### Crystals that contain indium: looking for a suitable minimum direct gap

To find a crystal with a minimum direct gap of 0.986 eV (within 0.020 eV) among 9 crystals that contain indium, I ran LDA calculations in ABINIT 10.8.3, one candidate after another. The mean atomic mass of every candidate is already known and is listed below.

| candidate | structure | mean atomic mass (u) |
|---|---|---|
| AlGa2In2N5 | R3m | 47 |
| GaIn3P4 | P-4m2 | 67 |
| GaIn2P3 | Imm2 | 65 |
| AlGa2In3N6 | P31m | 50 |
| Ga2InN3 | P3m1 | 49 |
| AlIn3B2N6 | P31m | 40 |
| InAlN2 | P3m1 | 42 |
| Al2InSbP2 | I-4m2 | 59 |
| InAlN2 | P-4m2 | 42 |

Earlier results for crystals that contain indium show that those with a higher mean atomic mass mostly have a smaller minimum direct gap, and I used that to guide the choice.

I started with GaIn3P4, which came out at 0.736 eV.

That is too low, so the next candidate had a lower mean atomic mass: Al2InSbP2, at 59 u. It gave 0.916 eV.

Being below the target, this pointed towards a lower mean atomic mass, so I took Ga2InN3 next, with a mean atomic mass of 49 u, and got 0.653 eV.

The value for Ga2InN3 moved away from the target rather than towards it, a sign that the mean atomic mass alone doesn't decide things. With the result too low, I turned to AlIn3B2N6, which has a lower mean atomic mass (40 u), and obtained 0.996 eV.

This crystal fits the target, so no further candidates needed checking.